The runs below seek the biaxial strain in the (0001) plane at which Zn3AlInO6 (R3m) has a volume per atom of 11.508 Å³, within 0.010 Å³. All of them were carried out with PBEsol in Quantum ESPRESSO 7.5. Runs can be carried out at -1, -0.5, 0, +0.5 and +1 % and at no other settings.

The first run, at 0 %, gives 11.430 Å³. The result up to here was too low. Given that stretching a crystal usually gives it more volume, the appropriate next setting was +1 %, and it gave 11.568 Å³. From a straight line through the previous two points, the target should lie at about +0.57 %. The run at +0.5 %, the closest setting available, returns 11.504 Å³. The result falls within the tolerance around the target 11.508 Å³, which ended the search after three runs.

The runs described above are summarised in the table that follows, listed in the order in which they were run.

```
strain (%)  volume per atom (Å³)
0                         11.430
1                         11.568
0.5                       11.504
```